We sought which of 12 crystals that contain magnesium has a band gap of 6.0 eV, within 0.2 eV, calculating the band gap one candidate at a time with DD-RSH-CAM in VASP. The geometries were taken from earlier relaxations performed with r2SCAN.

Each candidate's mean atomic mass, known in advance, is listed below.

| candidate | mean atomic mass (u) |
|---|---|
| Mg2Ge2As3P (C2) | 56.2 |
| MgTe (R3m) | 76.0 |
| Mg2Ge2AsP3 (C2) | 45.2 |
| Mg2AlCuTe4 (I-42m) | 81.2 |
| Mg2SbN3 (Cmc2_1) | 35.4 |
| MgZn3SeS3 (P3m1) | 49.4 |
| MgCd5S6 (Cm) | 64.9 |
| Mg2AsN3 (Cmc2_1) | 27.6 |
| MgV2O6 (C2/m) | 24.7 |
| MgZnAlCuTe4 (I-4) | 86.3 |
| Mg2PN3 (Cmc2_1) | 20.3 |
| Mg2ZnC3N6 (C2/m) | 19.5 |

In earlier results for crystals that contain magnesium, crystals with a higher mean atomic mass mostly had a smaller band gap, which guides the selection here.

The search starts with Mg2AlCuTe4, which yields a band gap of 2.9 eV.

The value lies below the target, and the next candidate, Mg2AsN3, has a lower mean atomic mass of 27.6 u. It yields 5.0 eV.

Since the result falls short of the target, we moved to a lower mean atomic mass and calculated Mg2ZnC3N6 (19.5 u), obtaining 5.9 eV.

This crystal is therefore the one that was looked for, and the search ends after three runs.